Using PBEsol in GPAW 26.7.0, candidates from 9 crystals of four elements are calculated one after another until one has a formation energy of −1.13 eV/atom, within 0.06 eV/atom. The candidates and their known mean atomic masses:

```
candidate   structure  mean atomic mass (u)
CaTi2PbS6      P4/mmm                  53.5
MgIn2GeO6          R3                  42.3
LiGa3Hg3Bi       P4mm                 128.4
Ti4TaNbRu6       Amm2                  89.3
Li3GaPbTe4      P-43m                  89.8
Ti2W2Si3Ge       Pmm2                  77.5
KLaZr2O6         Pmm2                  45.6
Zn3HgTeS3          Cm                  77.6
BaGaGeH          P3m1                  70.2
```

Earlier results for crystals of four elements show that those with a higher mean atomic mass mostly have a higher formation energy. This guides the choice here. The first candidate is Ti2W2Si3Ge. Its formation energy comes out at −0.33 eV/atom. The result exceeds the target, so the search moves to a lower mean atomic mass: CaTi2PbS6 (53.5 u) yields −1.13 eV/atom. The match to −1.13 eV/atom identifies this crystal as the one sought. Two runs were made in all.